### Biaxial strain in the (0001) plane needed for a chosen mean nearest-neighbour distance in Cd4Hg2Te5Se (P3m1)

For Cd4Hg2Te5Se (P3m1), we look for the biaxial strain in the (0001) plane that brings the mean nearest-neighbour distance to 2.750 Å, to within 0.002 Å, using PBEsol calculations in VASP 6.6.1. The available settings are limited to -2.4, -1.2, 0, +1.2 and +2.4 %.

The search opens with a run at 0 %. The result is 2.773 Å.

So far the result is too high, and stretching a crystal usually moves its atoms apart. That points to -1.2 %, and the run there gives 2.760 Å.

By a linear estimate from the last two points, the target sits at about -2.1 %. The run at -2.4 %, the closest available, gives 2.749 Å.

This is close enough to 2.750 Å, and the search ends.